This entry looks for a band gap of 0.743 eV, to within 0.100 eV, among 8 crystals of space group C222_1, calculating one candidate at a time with PBE in CP2K. Known mean atomic mass for all candidates:

| candidate | mean atomic mass (u) |
|---|---|
| AlGaBSb3 | 78.8 |
| Y3TaO7 | 50.9 |
| AlGaBN3 | 24.9 |
| BaTiO3 | 46.6 |
| AlGaBP3 | 33.4 |
| GaIn2P3 | 65.4 |
| GeO2 | 34.9 |
| AlGaBAs3 | 55.4 |

Within crystals of space group C222_1, earlier results mostly pair a higher mean atomic mass with a smaller band gap. The selection follows this. For AlGaBN3, the first candidate, the calculated band gap is 3.020 eV. With the value too high, AlGaBAs3 comes next for its higher mean atomic mass of 55.4 u, and it gives 1.118 eV. The linear estimate from the last two results is a mean atomic mass of about 61.4 u. Of the crystals left, GaIn2P3, at 65.4 u, is nearest, and it gives 0.688 eV. That matches the target within tolerance, and the search ends with this crystal.